Calculations with SevenNet-0+D3(BJ) (SevenNet) were used to establish which strain along [11-20] under uniaxial stress brings the mean nearest-neighbour distance of WSeS (P-6m2) to 2.4565 Å, with a tolerance of 0.0004 Å. Only the settings -2.25, -1.5, -0.75 and 0 % were accessible in the calculations.

At -0.75 %, the initial value is 2.4617 Å.

So far the result is too high, and stretching a crystal usually moves its atoms apart. The search therefore moves to -1.5 %, where the value is 2.4590 Å.

The linear estimate based on the last two runs is about -2.19 %. Running at the nearest available setting, -2.25 %, yields 2.4566 Å.

That is close enough to 2.4565 Å, and the search concludes after three runs.

For reference, the runs discussed above are summarized below in chronological order.

| strain (%) | mean nearest-neighbour distance (Å) |
|---|---|
| -0.75 | 2.4617 |
| -1.5 | 2.4590 |
| -2.25 | 2.4566 |